At which share of In replaced by Ga does the shear modulus of ScIn3O6 (R3) come to 63.14 GPa, within 0.70 GPa? Calculations with PBE in VASP 6.6.1 give the answer. Keep in mind that runs exist for 0, 33.3, 66.7 and 100 % only.

The search begins with a run at 100 %. The result is 78.23 GPa.

The first run was made at an extreme setting, and the result was above the target. Only one side of the range is left to try. With 66.7 % the value is 69.04 GPa.

Drawing a straight line through the last two results, we expect the target at about 45 %. The run at 33.3 %, the nearest setting we can use, gives 66.05 GPa.

From a linear estimate based on the last two runs, the target should lie at about 1 %. Running at 0 %, the closest available setting, gives 63.34 GPa.

That is close enough to the target of 63.14 GPa, and the search ends after four runs.